Let's find, for Bi4Te3S3 (single layer), the biaxial strain in its plane at which the mean nearest-neighbour distance is 2.9072 Å, allowing 0.0010 Å either way. The calculations are done with PBE+D3(BJ) in SIESTA. Here the choice is fixed in advance: a run is possible at 0, +0.8, +1.6 and +2.4 % and at no other setting.

At 0 %, the first calculation comes out at 2.8843 Å. We are too low at this point. The physics helps here: stretching a crystal usually moves its atoms apart. So we move to +1.6 %, and that gives 2.8998 Å. Put a straight line through the last two results and it crosses the target around +2.36 %. The closest setting on offer is +2.4 %, which gives 2.9074 Å. That is within the tolerance, so we stop.